The aim is to find the pressure at which the minimum direct gap of ScGaN2 (P3m1) equals 2.337 eV to within 0.006 eV. I use PBEsol calculations carried out with VASP 6.6.1. I could only run calculations at 0, 1.5, 3 and 6 GPa, so the answer is restricted to these settings.

At 1.5 GPa, the first calculation yields 2.308 eV.
The value lies below the target. With only one point I cannot tell the direction, so I try 3 GPa next and obtain 2.338 eV.
The result agrees with 2.337 eV within the tolerance, which concluded the search. In total I made two runs.